# Finding the share of N replaced by P that gives BN (zinc blende) a target bulk modulus

Task: find the share of N replaced by P at which the bulk modulus of BN (zinc blende) reaches 195.6 GPa, within 10.0 GPa. Each run calculates the bulk modulus with PBEsol in VASP 6.6.1. The available settings are 0, 25, 50, 75 and 100 %. Runs at other settings are not possible.

Starting at 0 %, the result is 387.1 GPa. The value from the first run, made at an end of the range, is too high. The settings left all lie on one side. The next run uses 50 % and yields 231.9 GPa. The last step moved toward the target without reaching it. At 100 %, further on, the result is 169.2 GPa. Drawing a straight line through the last two runs puts the target at about 79 %. The run at 75 %, nearest to it, gives 195.8 GPa. That is close enough to 195.6 GPa, and no further runs are made.